**Looking through crystals that contain gallium for the target minimum direct gap**

Which of 10 crystals that contain gallium reaches a minimum direct gap of 0.92 eV, within 0.10 eV? We compute candidates one by one using PBE in CP2K. We take structures that were relaxed beforehand with PBEsol, not with the method of these calculations.

The table below gives the mean atomic mass, known in advance, for each candidate.

```
candidate	mean atomic mass (u)
Al5Ga2As7 (C2)	57
AlGaO3 (R-3)	29
Al3Ga5N8 (Cm)	34
AlGa2In2As5 (Imm2)	77
Sc2GaBiN4 (C2/m)	53
CaZrGa2O6 (R32)	37
AlGa7As5P3 (Cm)	61
YSc2Ga2N5 (R-3m)	39
Al2Ga2As3P (Cm)	56
Sc5Ga2N7 (C2/m)	33
```

The choice follows a trend from earlier results: in crystals that contain gallium, the mean atomic mass and minimum direct gap mostly move in opposite directions, so a higher mean atomic mass points to a smaller minimum direct gap.

We start with Sc2GaBiN4 and get 1.77 eV. The result lies above the target. Next is AlGa7As5P3, whose mean atomic mass is higher (61 u), and it yields 0.94 eV. This crystal is the one the search looks for, so it stops here.